### Search over isotropic strain for a target volume per atom in SiC (wurtzite)

We want to know the isotropic strain at which SiC (wurtzite) has a volume per atom of 10.17 Å³, to within 0.08 Å³. The runs below were done with r2SCAN in the unnamed code. Keep in mind that runs exist for -1.43, -0.65, 0 and +4.79 % only.

At 0 %, the first run gives 10.34 Å³. At this point the result is too high. It is known that a stretched lattice has more volume per atom. The search therefore continues with −0.65 %, and the value becomes 10.14 Å³. That is close enough to the target of 10.17 Å³, and the search ends after two runs. Between the runs, the value should pass exactly 10.17 Å³ at about −0.553 %, judging by interpolation.